The question is at which pressure the volume per atom of NbP (I4_1md) reaches 14.87 Å³, within 0.02 Å³. Calculations with PET-OMAD-S+D3(BJ) in UPET answer it. Only the settings 0, 2, 4 and 6 GPa are available for runs.

The search starts at 0 GPa. The result is 15.03 Å³.

The last result was too high. It follows from physics that pressure lowers the volume per atom. The search accordingly proceeds to 4 GPa. The run gives 14.73 Å³.

The last two results define a straight line. It meets the target near 2.1 GPa. The next run is at 2 GPa, the nearest available setting, and gives 14.88 Å³.

This value is within the tolerance around the target of 14.87 Å³. The search is complete after three runs.